The biaxial strain in the plane normal to [001] is sought at which the pressure of Ir (fcc) comes to 3.0 GPa (tolerance 0.8 GPa). Method: PBEsol in the unnamed plane-wave code. The calculations can be run at -3.74, -1.13, -0.74 and +0.54 % and at no other setting.

A first run at -1.13 % yields 5.6 GPa. Because stretching a crystal lowers the pressure in it, a value that is too high calls for +0.54 %. Result: -2.5 GPa. Drawing a straight line through the last two results gives roughly -0.59 %. The closest setting, -0.74 %, yields 3.5 GPa. The answer is -0.74 %, where the value is 3.5 GPa, found in three runs.